Exercise: tuning the band gap of SnO2 (rutile) through the biaxial strain in the (001) plane

The band gap of SnO2 (rutile) depends on the biaxial strain in the (001) plane. We look for the biaxial strain in the (001) plane at which it equals 0.990 eV, within 0.010 eV. All runs use PBE+rVV10L in VASP. The crystal structures were relaxed beforehand with PBEsol. The calculations are limited to the settings -2.4, -1.6, -0.8 and 0 %.

We begin at 0 %. The result is 0.917 eV.

A first result below the target at the outermost setting leaves only one direction open. The search therefore turns to −0.8 % and finds 0.989 eV.

That is close enough to 0.990 eV. No further run is needed.